The biaxial strain in the (010) plane at which the density of WMoN2 (Pmm2) comes to 11.84 g/cm³, within 0.05 g/cm³, is sought. Calculations were performed with PBE in GPAW 26.7.0. No settings other than 0, +1.5, +3 and +4.5 % were considered in the calculations.

The value obtained in the first run, at 0 %, is 12.47 g/cm³. The next run used +1.5 %, which gave 12.22 g/cm³. This setting was chosen on the side indicated by physics, since stretching a crystal usually lowers its density and the preceding value was too high. The last step did not go far enough, although in the right direction. The next run is made at +3 %, yielding 11.98 g/cm³. By a linear estimate from the last two runs, the target lies at about +3.9 %. The run is made at the nearest available setting, +4.5 %, and gives 11.74 g/cm³. The closest result, 11.74 g/cm³, was obtained with +4.5 %, but it lies outside the tolerance, as does the result for the other neighbouring setting. Of the two settings, +3 % and +4.5 %, neither reaches 11.84 g/cm³, which lies between their results. Linear interpolation gives about +3.9 %.

The following table lists every run described above, in the order of execution.

```
strain (%),density (g/cm³)
0,12.47
1.5,12.22
3,11.98
4.5,11.74
```